Which of 10 films with (001) faces that contain oxygen has an ionisation energy of 5.3 eV, within 0.1 eV? The ionisation energy is calculated with PBEsol in VASP 6.6.1, one candidate at a time. For each candidate, the mean nearest-neighbour distance is already known from previous calculations:

```
candidate	crystal structure	film	mean nearest-neighbour distance (Å)
ZrHfO4(001)	P2_1	10.4 Å	2.031
TaNO(001)	C2/m	12.8 Å	1.937
LaLuO3(001)	Pnma	5.8 Å	2.171
HfO2(001)	rutile	8.0 Å	1.987
TaAlO4(001)	P2/c	7.3 Å	1.864
Ta2CoO6(001)	P4_2/mnm	4.5 Å	1.848
ZnSnO3(001)	C2/m	22.6 Å	1.972
SiGeO4(001)	P2_1/c	9.4 Å	1.732
Al2Ga2GeO8(001)	C2/m	22.9 Å	1.832
YNbO4(001)	P2/c	7.9 Å	1.933
```

Earlier data on films with (001) faces that contain oxygen show a tendency that helps here. Those with a larger mean nearest-neighbour distance mostly have a lower ionisation energy, and the next candidate is chosen accordingly. The first calculation, for YNbO4(001), gives an ionisation energy of 7.2 eV. Since the result lies above the target, we turn to a crystal with a larger mean nearest-neighbour distance. This is LaLuO3(001), at 2.171 Å, and it gives 5.3 eV. At 5.3 eV, the value for LaLuO3(001) is close enough to 5.3 eV, so the search is complete after two runs.